The question here is which of 13 point defects in crystals that contain gallium has a maximum gap near the Fermi level of 2.0 eV, within 0.1 eV. The maximum gap near the Fermi level is calculated for one candidate at a time with r2SCAN in the unnamed plane-wave code. As a starting point, the workflow draws on earlier calculations of the distance to the site's neighbours, listed here for every candidate.

| candidate | crystal structure | defect | mean distance to neighbours (Å) |
|---|---|---|---|
| Al2Ga2GeO8 | C2/m | F-doped, cell of 26 atoms | 2.131 |
| Ga2Te3 | I4_1md | Si-doped, cell of 30 atoms | 2.609 |
| Ga3InAs4 | P-43m | Sn-doped, cell of 32 atoms | 2.662 |
| Al5GaAs2P4 | P3m1 | Pb-doped, cell of 48 atoms | 2.644 |
| Sc2AlGaO6 | Cm | 12.5% Mg | 1.954 |
| GaIn3AsP3 | Cm | Zn-doped, cell of 32 atoms | 2.407 |
| GaSb | zinc blende | W-doped, cell of 32 atoms | 2.634 |
| Sc2GaIn2N5 | Cm | O-doped, cell of 30 atoms | 2.333 |
| AlGaAg2S4 | I-4 | Cd-doped, cell of 40 atoms | 2.510 |
| Al3GaO6 | Cm | Ge-doped, cell of 40 atoms | 1.879 |
| GaP | zinc blende | 12.5% Ge | 2.402 |
| GaN | wurtzite | Rh-doped, cell of 36 atoms | 2.063 |
| AlGa3O6 | R3 | 16.7% Ge | 2.103 |

Earlier results for point defects in crystals that contain gallium indicate that a larger distance to the site's neighbours mostly goes with a smaller maximum gap near the Fermi level, and the workflow uses this to choose among the candidates.

The first calculation, for W-doped GaSb, yields 0.3 eV. Since the result lies below the target, a crystal with a smaller distance to the site's neighbours is taken next: F-doped Al2Ga2GeO8, at 2.131 Å, which gives 3.2 eV. A linear estimate based on the last two results points to a distance to the site's neighbours of about 2.339 Å, so O-doped Sc2GaIn2N5, whose distance to the site's neighbours of 2.333 Å is nearest among those left, is calculated next. It gives 2.0 eV. Since the result lies within the tolerance around the target of 2.0 eV, this crystal is the one sought, and the search is complete.